Among 12 crystals that contain tungsten, one with a density of 7.612 g/cm³ (within 0.400 g/cm³) is sought. Candidates are calculated one after the other with PBEsol in GPAW 26.7.0. The known values of mean atomic mass for all candidates are given in the following table.

| candidate | structure | mean atomic mass (u) |
|---|---|---|
| WMoO4 | Cmmm | 57.3 |
| Mg2CdWSe6 | Imm2 | 81.9 |
| NiW2 | fluorite | 142.1 |
| NbWSi4 | F222 | 64.8 |
| TiAl2W | P4/mmm | 71.4 |
| WMo2 | CdI2 type | 125.2 |
| WTeO6 | Fm-3m | 50.9 |
| Sr2CrWO6 | Fm-3m | 50.7 |
| YTaWMo3 | R3m | 123.6 |
| WO3 | P6/mmm | 58.0 |
| ReW3 | Immm | 184.4 |
| Ti2W | Cmmm | 93.2 |

Earlier results for crystals that contain tungsten indicate that those with a higher mean atomic mass mostly have a higher density, and the choice was guided by this.

For WMo2, taken as the first candidate, 13.479 g/cm³ is obtained. As the result is above the target, TiAl2W was chosen next for its lower mean atomic mass (71.4 u). This gives 7.693 g/cm³. The result lies within tolerance, so this is the crystal being searched for.